This section searches 8 crystals that contain germanium for one whose refractive index is 2.00, within 0.01. Each candidate is calculated separately with r2SCAN+D3(BJ) in the unnamed code. Earlier calculations give the following values of band gap for the candidates.

| candidate | band gap (eV) |
|---|---|
| Ba2GeO4 (I4/mmm) | 3.2 |
| GeSe2 (I-42d) | 1.8 |
| Ge3N4 (P6_3/m) | 2.7 |
| GeO2 (P6_222) | 4.1 |
| Sr2SiGeO6 (Fm-3m) | 2.2 |
| HfGeO4 (I4_1/amd) | 5.1 |
| GeO2 (rutile) | 2.6 |
| MgGeO3 (Cmcm) | 3.8 |

The choice was guided by a trend found in earlier results for crystals that contain germanium: where the band gap is larger, the refractive index is mostly lower. For the first candidate, GeO2 (P6_222), the refractive index comes out as 1.61. This result is too low, so a crystal with a smaller band gap is taken next: GeO2 (rutile), with 2.6 eV. It gives 2.00. As the result lies within the tolerance, the search ended with this crystal.